Finding the biaxial strain in the (0001) plane that gives CuAgCl2 (P3m1) the wanted maximum zone-centre phonon frequency without LO shift

We're searching for the biaxial strain in the (0001) plane that gives CuAgCl2 (P3m1) a maximum zone-centre phonon frequency without LO shift of 224.22 cm⁻¹, plus or minus 0.70 cm⁻¹, by running PBE in GPAW at several settings. The set of possible runs is limited to 0, +1.2, +2.4 and +3.6 %.

We start at 0 % and get 238.08 cm⁻¹. So the opening run was at the edge of the range, and it gave too high a value. There is no room to go further out, which means every remaining candidate is on one side. We take +2.4 % next and get 227.73 cm⁻¹. If we draw a straight line through the last two runs, it reaches the target at about +3.2 %. The nearest setting we can use is +3.6 %, and that gives 223.99 cm⁻¹. That is within the tolerance, so the search ends here, after three runs.